Here the goal is a lattice parameter c of 4.635 Å for Ni3Cu3Sn2 (Pmm2), within 0.004 Å, and the setting to vary is pressure. All runs use PET-OMat-S in UPET. As for the grid, it covers 0, 2, 4 and 6 GPa and nothing in between, since no other settings could be run.

A first run at 0 GPa yields 4.686 Å. So far the result is too high, and pressure usually shortens the lattice parameters. That points to 4 GPa, and running it gave 4.633 Å. With that, the target is met within tolerance and no further runs are needed.